### Screening films that contain cadmium by ionisation energy

Using PBEsol in the unnamed plane-wave code, I calculate the ionisation energy of one candidate at a time until one of 13 films that contain cadmium reaches 5.72 eV, within 0.03 eV. I start from the mean nearest-neighbour distance of each candidate, known from earlier calculations:

```
candidate           crystal structure    film  mean nearest-neighbour distance (Å)
Zn2Cd2HgS5(11-20)                 R3m   4.0 Å                                 2.34
GaCdSbSe(11-20)                   R3m   6.5 Å                                 2.53
Zn2Cd2TeS3(11-20)                P3m1   8.1 Å                                 2.38
Zn2CdSe2S(11-20)                 P3m1   6.0 Å                                 2.37
CdO(001)                     P4_2/mnm   7.2 Å                                 2.10
CdHg4S5(11-20)                    R3m   8.3 Å                                 2.47
Cd5TeSeS3(11-20)                  R3m   6.4 Å                                 2.53
Zn2Cd3Se2S3(11-20)                R3m   4.0 Å                                 2.36
ZnCdHg4Se6(010)                    Cm   6.4 Å                                 2.54
CdGeN2(010)                    Pna2_1  13.7 Å                                 1.93
BaCd2As2(10-11)                 P-3m1   6.9 Å                                 2.72
BeCdHgSe3(11-20)                 P3m1   6.1 Å                                 2.39
Zn2CdHgS4(11-20)                 P3m1   9.8 Å                                 2.34
```

Earlier results on films that contain cadmium link a larger mean nearest-neighbour distance to a lower ionisation energy in most cases, and I rely on that when picking candidates.

I start with ZnCdHg4Se6(010), whose ionisation energy comes out as 5.45 eV.

The value falls short of the target, so I move to BeCdHgSe3(11-20), whose mean nearest-neighbour distance of 2.39 Å is smaller. The calculation gives 5.72 eV.

So this is the crystal the search was after, and I stop here.